## Screening crystals of space group Imm2 that contain arsenic for a target density

Task: among 11 crystals of space group Imm2 that contain arsenic, find one with a density of 5.29 g/cm³, within 0.10 g/cm³. Method: SevenNet-0. Program: SevenNet. One candidate per run. Each candidate's mean atomic mass is already available:

| candidate | mean atomic mass (u) |
|---|---|
| AlGa4As5 | 68 |
| Nb2AsP | 73 |
| Al3SbAsP | 51 |
| Ga3SbAs2 | 80 |
| In3BiAsP | 110 |
| NbVAsP | 62 |
| In3As2P | 88 |
| Al4BSbAs4 | 54 |
| As3N5 | 37 |
| Nb3AsP2 | 69 |
| GaIn4As5 | 90 |

The choice uses a trend seen before in crystals of space group Imm2 that contain arsenic. Crystals of this kind with a higher mean atomic mass mostly have a higher density.

Start with Al4BSbAs4. The run gives 4.03 g/cm³.

The last result is too low, so the search moves to a higher mean atomic mass. Ga3SbAs2 (80 u) gives 5.19 g/cm³.

It meets the target of 5.29 g/cm³ within the tolerance. The search stops after two runs.